# Dependence of the lattice parameter a of BAs (zinc blende) on pressure

For BAs (zinc blende), the pressure yielding a lattice parameter a of 4.66 Å to within 0.01 Å is sought. GFN1-xTB calculations with tblite are used for this purpose. Only the settings 0, 2.5, 5, 7.5 and 10 GPa were accessible to the calculations.

The first run, at 0 GPa, gives 4.71 Å. Because pressure usually shortens the lattice parameters and the current value was too high, 2.5 GPa was chosen for the next run, giving 4.69 Å.

The direction is confirmed but the distance is too short, so the next run is placed at 5 GPa. It results in 4.66 Å. This satisfies the target of 4.66 Å: at 5 GPa, a value of 4.66 Å is obtained after three runs.